Target: an in-plane stress of -3.463 GPa for W3MoO12 (P4mm), with a tolerance of 0.700 GPa. We vary the biaxial strain in the (001) plane and calculate each case with PBEsol in VASP 6.6.1. Any run has to use one of -1.5, -0.75, +0.75 and +1.5 %. Settings in between are not available.

At +0.75 % the result is 3.413 GPa. The value so far is too high. Since more stretching needs more tensile stress, the next setting to try is -1.5 %, and it gives -6.603 GPa. Fit a straight line to the last two results and the target lands at roughly -0.79 %. At -0.75 %, the nearest setting, we get -3.355 GPa. That lands within the tolerance around the target -3.463 GPa, and we stop.